At which biaxial strain in the (001) plane does AlGa2As3 (I-4m2) reach a maximum zone-centre phonon frequency without LO shift of 357.37 cm⁻¹, within 1.00 cm⁻¹? We determine this by PET-OMat-S calculations with UPET 0.3.1. In this protocol, the allowed settings are fixed to -2.4, -1.2, 0, +1.2 and +2.4 %. Intermediate settings cannot be run.

We begin with 0 %, which yields 363.63 cm⁻¹. That is too high. With one run we cannot tell which way to go, so a second run is made at +2.4 %. It gives 350.02 cm⁻¹. The last two runs, joined by a straight line, point to roughly +1.1 %. At +1.2 %, the nearest setting available, the result is 356.73 cm⁻¹. This lies within the tolerance around the target of 357.37 cm⁻¹, so the search ends after three runs.